Calculations with SevenNet at the SevenNet-0 level were carried out candidate by candidate to find which of 16 silver-doped crystals has a change in volume per atom of 2.490 % within 0.200 %.

From earlier calculations, the distance to the site's neighbours is available for all candidates. These values are listed below.

```
candidate    crystal structure                      defect  mean distance to neighbours (Å)
Sr2AlGa3Au4               C222  Ag-doped, cell of 30 atoms                           2.6977
TiSi                      Pnma  Ag-doped, cell of 32 atoms                           2.7414
ZnSiN2                  Pna2_1  Ag-doped, cell of 32 atoms                           2.2139
Mg6AlSn                  P-6m2  Ag-doped, cell of 24 atoms                           3.0884
MgCdSeS                   P3m1  Ag-doped, cell of 36 atoms                           2.6152
PdTe                 NiAs type  Ag-doped, cell of 32 atoms                           2.9762
LuInCu2                Heusler  Ag-doped, cell of 32 atoms                           2.8474
MgZnSe2                    R3m  Ag-doped, cell of 28 atoms                           2.6726
Nb3Au2                  I4/mmm  Ag-doped, cell of 25 atoms                           3.0577
MgNi                 CsCl type  Ag-doped, cell of 32 atoms                           2.7541
Hf2NiPtGe2               P-4m2  Ag-doped, cell of 24 atoms                           2.6974
Li3Al2Pd3                 Pmm2  Ag-doped, cell of 32 atoms                           2.7657
Mg3MoN4                 Pmn2_1  Ag-doped, cell of 32 atoms                           2.3426
SnSe                 rock salt  Ag-doped, cell of 32 atoms                           2.9438
TiSiO4                    Cmmm  Ag-doped, cell of 24 atoms                           2.1280
LiGa2Ru                Heusler  Ag-doped, cell of 32 atoms                           2.7012
```

In earlier results for silver-doped crystals, crystals with a larger distance to the site's neighbours mostly had a smaller change in volume per atom, which guides the selection here.

The search starts with Ag-doped MgNi, which yields a change in volume per atom of 2.094 %. Since the result falls short of the target, we moved to a smaller distance to the site's neighbours and calculated Ag-doped Hf2NiPtGe2 (2.6974 Å), obtaining 2.602 %. This crystal is therefore the one that was looked for, and the search ends after two runs.